The question is which biaxial strain in the (001) plane gives LuCo2 (cubic Laves) a volume per atom of 14.807 Å³, within a tolerance of 0.010 Å³. Each step is a calculation with PBE, carried out in VASP 6.6.1. Because runs can only be performed at -1.6, -0.8, 0, +0.8 and +1.6 %, the question comes down to choosing among these settings.

A first calculation at -0.8 % yields 14.592 Å³. So far the result is too low. Physics offers a guide here: stretching a crystal usually gives it more volume. Following that hint, the next run uses 0 % and yields 14.661 Å³.

On a linear estimate, the target lies at about +1.69 %. The nearest setting that can be used is +1.6 %, and it gives 14.810 Å³. The result sits close enough to the target to count as a hit, and the search finishes after three runs.